**Search among crystals of four elements for a specified net spin moment per atom**

Which of 9 crystals of four elements has a net spin moment per atom of 0.96 μB, within 0.04 μB? To answer this, candidates are calculated one after another using optB88-vdW in VASP 6.6.1. Each structure had already been relaxed with PBEsol, and these calculations were performed on the resulting geometries.

Earlier calculations give the following values of density of states near the Fermi level for the candidates.

```
candidate    structure  DOS within 0.2 eV of the Fermi level (states/eV per atom)
MgMn2Ni4Si        R-3m                                                       0.66
Mn3Co3Ni2N2      P-4m2                                                       0.98
Mn3Co3Ni2N2       P4mm                                                       1.18
Fe2CoNi2Pt3       Pmmm                                                       0.68
LaYV2O6          P-3m1                                                       0.46
YTiAl2O6        P4/mmm                                                       0.23
Co3Pd2PtSi3       Amm2                                                       0.87
Hf2VRu3Si3        Amm2                                                       0.63
Zr2VRu3Si3        Amm2                                                       0.64
```

The choice is guided by earlier results for crystals of four elements, in which a higher density of states near the Fermi level usually accompanies a larger net spin moment per atom.

First to be calculated is Zr2VRu3Si3, with a net spin moment per atom of 0.10 μB. The result lies below the target. The next choice, Mn3Co3Ni2N2 (P4mm), has a higher density of states near the Fermi level of 1.18 states/eV per atom and gives 1.09 μB. Since the result is above the target, Mn3Co3Ni2N2 (P-4m2) is chosen next for its lower density of states near the Fermi level of 0.98 states/eV per atom. Its result is 0.98 μB. This crystal is therefore the one being looked for.